### The formation energy of crystals of space group P4/mmm: a targeted search

Which of 14 crystals of space group P4/mmm has a formation energy of −1.89 eV/atom, within 0.10 eV/atom? The candidates are calculated one by one with SevenNet-l3i5 in SevenNet 0.13.0. Values of the mean nearest-neighbour distance, known from earlier calculations, are tabulated below for all candidates.

| candidate | mean nearest-neighbour distance (Å) |
|---|---|
| Ce3ZrO8 | 2.3194 |
| Al3Cu | 2.6725 |
| Ba2GePbO6 | 2.1761 |
| Ni5SiAs | 2.4086 |
| RbKHg2F6 | 2.4864 |
| NbMoCN | 2.1820 |
| Fe5Co4Ni | 2.4225 |
| TiTaMo6 | 2.7517 |
| Ni7Au | 2.4892 |
| MnCoNi6 | 2.4865 |
| Ni2HgSi | 2.4848 |
| NaScTi2O6 | 2.0701 |
| K2ReCl2F4 | 2.4522 |
| Cs2AuPBr6 | 2.8659 |

Within crystals of space group P4/mmm, earlier results show a higher formation energy mostly accompanying a larger mean nearest-neighbour distance, which guides the selection. A first calculation for TiTaMo6 yields −0.14 eV/atom. As the value exceeds the target, the next candidate is chosen with a smaller mean nearest-neighbour distance. This is Ni5SiAs (2.4086 Å), which yields −0.37 eV/atom. This is too high, so a crystal with a smaller mean nearest-neighbour distance is taken next: NaScTi2O6, whose mean nearest-neighbour distance is 2.0701 Å. It gives −2.77 eV/atom. A straight line through the last two results puts the target at a mean nearest-neighbour distance of about 2.1942 Å. Of the remaining candidates, NbMoCN comes nearest (2.1820 Å), and it gives −0.36 eV/atom. A straight line through the last two results puts the target at a mean nearest-neighbour distance of about 2.1110 Å. Ba2GePbO6 comes nearest among those left, at 2.1761 Å. It gives −1.88 eV/atom. Having reached the target after five runs, the search ends with this crystal.